### HfSiC2 (P6_3mc): adjusting biaxial strain in the (0001) plane to reach a set band gap

The question was at which biaxial strain in the (0001) plane the band gap of HfSiC2 (P6_3mc) reaches 1.831 eV, within 0.006 eV. We answered it with HSE06@PBE calculations in GPAW 26.7.0. The crystal structures had been relaxed with PBE before these calculations. Runs were only possible at -0.8, 0, +0.8 and +1.6 %.

The first run, at 0 %, gave 1.873 eV. The value was above the target. Since the direction was not yet known, we tried +1.6 % next and got 1.950 eV.

The last two runs, joined by a straight line, pointed to about -0.87 %. The next run was at -0.8 %, the nearest available setting, and gave 1.833 eV. The value was within the tolerance, so we stopped after three runs.